# Tuning the band gap of BN (P6_3/mmc) by biaxial strain in the (0001) plane

BN (P6_3/mmc): vary biaxial strain in the (0001) plane until the band gap is 6.434 eV (tolerance 0.010 eV). Calculated with GLLB-SC using GPAW 26.7.0. Crystal structures were relaxed with rev-vdW-DF2 before these calculations. Runs are available only at -1.5, -0.75, 0, +0.75 and +1.5 %.

Start at 0 %. Result: 6.347 eV. Value too low. Probe at +1.5 % to find the direction: 6.208 eV.

From a linear fit to the last two runs, target near −0.94 %. Closest setting −0.75 % gives 6.428 eV. That meets the tolerance. No further runs needed.